## Setting the strain normal to the plane of Cu2AgAu3Sn2 (Pm) by biaxial strain in the (001) plane

The aim is the biaxial strain in the (001) plane at which the strain normal to the plane of Cu2AgAu3Sn2 (Pm) comes to −3.781 %, within 0.600 %. The runs use PET-MAD-S 1.6 in UPET. Only the settings -3, -1.5, +1.5 and +3 % can be computed.

At +1.5 %, the first run yields −2.495 %. It is known that a crystal that is stretched in a plane usually gets thinner across it. The value so far is too high, so the search continues with +3 %, which yields −5.528 %. No setting meets the tolerance. The results for +1.5 % and +3 % bracket the target of −3.781 %, but neither lies within tolerance. The closest is +1.5 %, at −2.495 %. A straight line between the two results reaches −3.781 % at about +2.1 %.